**Selecting from crystals that contain gallium by minimum direct gap**

Aim of this series: pick out, from 12 crystals that contain gallium, a crystal with a minimum direct gap of 3.49 eV within 0.08 eV, calculating one candidate at a time with RPBE in VASP. Values of volume per atom from earlier calculations, one per candidate:

| candidate | volume per atom (Å³) |
|---|---|
| GaAlAs2 (P-4m2) | 24.27 |
| Sc5GaN6 (P2/m) | 11.54 |
| VGaSi2O8 (I-4m2) | 9.91 |
| GaN (zinc blende) | 12.04 |
| Ga3AlAs4 (P-43m) | 24.37 |
| ScGaN2 (R-3m) | 10.89 |
| GaN (NiAs type) | 10.23 |
| GaBSbP (P3m1) | 20.11 |
| VGaC2 (P6_3mc) | 12.43 |
| GaBO3 (R-3c) | 9.20 |
| TaGaC2 (P6_3mc) | 13.86 |
| Ga3BAs4 (P-43m) | 21.56 |

Previous results for crystals that contain gallium had shown that the minimum direct gap was mostly smaller where the volume per atom was larger. This was used to pick candidates.

Run 1 was on GaN (NiAs type). The minimum direct gap came to 1.11 eV. Since the value was too low, the next candidate needed a smaller volume per atom. GaBO3, at 9.20 Å³, was run and gave 3.52 eV. The value fell within the tolerance, so the search ended with this crystal.